For BaTiO3 (cubic perovskite), the biaxial strain in the (111) plane giving a strain normal to the plane of 1.1 %, to within 0.1 %, was sought through a series of calculations with MACE-MPA-0+D3(BJ) in MACE 0.3.16. At no setting other than -2, -1, +1 and +2 % was a run possible.

The first run, at −1 %, gave 0.6 %.
The value so far was too low. Since a crystal that is stretched in a plane usually gets thinner across it, the next run used −2 %, which gave 1.1 %.
This lay within the tolerance, and no further settings were tried.